We seek the strain along [010] under uniaxial stress at which the volume per atom of Al3SbAs2 (Imm2) reaches 25.09 Å³ within 0.02 Å³, using calculations with MACE-MPA-0 in MACE 0.3.16. Computations were restricted to -1, 0, +1 and +2 %.

At 0 %, the first run yields 25.20 Å³.
As stretching a crystal usually gives it more volume and the result so far is too high, the search moves to -1 %, giving 25.10 Å³.
The result matches the target of 25.09 Å³ within tolerance, and no further runs are needed.